### The formation energy of crystals that contain aluminium: a targeted search

The target is a formation energy of -0.917 eV/atom, within 0.100 eV/atom, among 15 crystals that contain aluminium. The formation energy is obtained for one candidate at a time from MACE-MPA-0 calculations in MACE 0.3.16.

The volume per atom of each candidate is known from earlier calculations and is listed below.

| candidate | structure | volume per atom (Å³) |
|---|---|---|
| Al4InN5 | R-3m | 9.31 |
| YAlInN3 | Imm2 | 12.24 |
| Y3Sc2AlN6 | C2/m | 12.78 |
| Sc2Al3BiO9 | Cmmm | 10.26 |
| Ti2AlB | P6_3/mmc | 14.63 |
| LiAl5O8 | Pmna | 9.13 |
| Al5Ir | R-3c | 14.76 |
| Al2Ga3AsP4 | Cm | 21.35 |
| Al2CuPt3 | P4/mmm | 14.35 |
| ThAl2C | R-3m | 18.95 |
| MnAl5Co2Ni2 | P4/mmm | 12.05 |
| Al2In3Sb5 | Imm2 | 33.40 |
| Al2Ga3InSb4As2 | C2 | 23.15 |
| AlIn2AsP2 | Imm2 | 25.41 |
| AlGa3In4N8 | Pm | 13.63 |

For crystals that contain aluminium, earlier results indicate that the formation energy is mostly higher where the volume per atom is larger. The choice of the next candidate follows this. A first calculation for Al2In3Sb5 yields -0.137 eV/atom. With the value too high, AlIn2AsP2 is chosen next for its smaller volume per atom of 25.41 Å³. Its result is -0.349 eV/atom. This is too high, so a crystal with a smaller volume per atom is taken next: Al2Ga3AsP4, whose volume per atom is 21.35 Å³. It gives -0.493 eV/atom. A straight line through the last two results puts the target at a volume per atom of about 9.40 Å³. Of those left, Al4InN5 comes nearest (9.31 Å³), and it gives -0.877 eV/atom. This crystal is therefore the one sought, and the search ends.